**The volume per atom of MnNi6Pt5 (P4/mmm) as a function of biaxial strain in the (001) plane**

Calculations with r2SCAN, run in VASP 6.6.1, were set up to find the biaxial strain in the (001) plane at which the volume per atom of MnNi6Pt5 (P4/mmm) reached 12.92 Å³, give or take 0.01 Å³. Only a fixed set of settings was available for the simulations: -2, -1, 0, +1 and +2 %.

At +1 %, the starting point, the result was 13.06 Å³. With the current value too high, the search drew on a basic fact: stretching a crystal usually gives it more volume. Following it, the next run was made at 0 % and gave 13.00 Å³. Fitting a straight line to the last two runs gave an estimate of about -1.3 %. The closest available setting was -1 %, and it yielded 12.92 Å³. This result fell within the tolerance, so no further runs were needed. In all, the search took three runs.